# Finding the biaxial strain in the (0001) plane that gives CdSnO3 (R32) a target minimum optical phonon frequency

Here the goal is a minimum optical phonon frequency of 78.37 cm⁻¹ for CdSnO3 (R32), to within 0.70 cm⁻¹, by adjusting the biaxial strain in the (0001) plane. I did the calculations with r2SCAN in the unnamed plane-wave code. I can only run the calculations at -3, -1.5, 0, +1.5 and +3 %, so the answer has to come from one of those settings.

I started at 0 % and got 82.47 cm⁻¹.

This is above the target, but one run isn't enough to know where to go, so the second run was at +3 %, giving 73.49 cm⁻¹.

A straight line through the last two runs reaches the target at about +1.4 %. The nearest setting I can use is +1.5 %, which gives 78.24 cm⁻¹.

Since this is within the tolerance, I ended the search here.